## A target mean nearest-neighbour distance among crystals of the CsCl type

Which crystal, of 10 crystals of the CsCl type, reaches a mean nearest-neighbour distance of 2.9142 Å, within 0.0500 Å? Candidates are calculated singly with MS2 in VASP 6.6.1.

For every candidate the mean atomic mass is known in advance:

```
candidate  mean atomic mass (u)
AlPt                      111.0
LaZn                      102.1
BePd                       57.7
KI                         83.0
RuSi                       64.6
ScAl                       36.0
RbI                       106.2
CsI                       129.9
CsBr                      106.4
TiZn                       56.6
```

The choice is guided by earlier results for crystals of the CsCl type: where the mean atomic mass is higher, the mean nearest-neighbour distance is mostly larger as well.

The search starts with CsI, which gives 3.9949 Å. The result exceeds the target, so a crystal with a lower mean atomic mass follows. KI, with 83.0 u, gives 3.7156 Å. Above the target. ScAl has a lower mean atomic mass, 36.0 u, and gives 2.9030 Å. This is the crystal that was looked for, so the search ends.